The task: find the biaxial strain in the (0001) plane at which AlGa2N3 (P3m1) has a density of 5.08 g/cm³, within 0.02 g/cm³. We use PBEsol in VASP 6.6.1 for each run. Keep the available settings in mind. They are 0, +1.5, +3 and +4.5 %, and nothing in between.

At 0 %, the first run gives 5.21 g/cm³.

With the value too high, we look to what we know: stretching a crystal usually lowers its density. This points to +3 %, which gives 4.97 g/cm³.

Draw a straight line through the last two results. It hits the target near +1.6 %. We run at +1.5 %, the closest setting we have, and get 5.09 g/cm³.

Good, that is within the tolerance. No more runs are needed.